We ask which of 11 films with (001) faces has an ionisation energy of 7.0 eV, within 0.1 eV. We compute the ionisation energy for one candidate at a time with HSE06@PBE in GPAW 26.7.0. The geometries come from an earlier relaxation with PBE. Earlier calculations give the band gap of each candidate, as listed below.

\begin{tabular}{lrrr}
\hline
candidate & crystal structure & film & band gap (eV) \\
\hline
HfSiO4(001) & P2\_1/c & 5.0 Å & 5.0 \\
SiO2(001) & P4\_2/mnm & 4.0 Å & 3.8 \\
SiGe(001) & Pmma & 5.6 Å, H-capped & 2.6 \\
Si3Ge(001) & P2/m & 20.3 Å, H-capped & 1.2 \\
BiSeCl(001) & Pnma & 15.6 Å & 2.3 \\
HfO2(001) & rutile & 19.4 Å & 5.3 \\
LuN(001) & rock salt & 4.7 Å & 1.7 \\
Na3HF2(001) & C2/m & 12.7 Å & 4.7 \\
Na4SnS4(001) & P-42\_1c & 3.5 Å & 3.1 \\
SrTe2(001) & Pa-3 & 15.9 Å & 2.3 \\
SnF2(001) & P4\_12\_12 & 8.5 Å & 4.8 \\
\hline
\end{tabular}

The choice of candidates follows a trend in earlier results for films with (001) faces. There, a larger band gap mostly comes with a higher ionisation energy. The search begins with Na3HF2(001). Its ionisation energy is 5.5 eV. The value lies below the target, so we move to a larger band gap. HfO2(001) has 5.3 eV and gives 6.9 eV. With this result inside the tolerance, the search identifies this crystal and stops.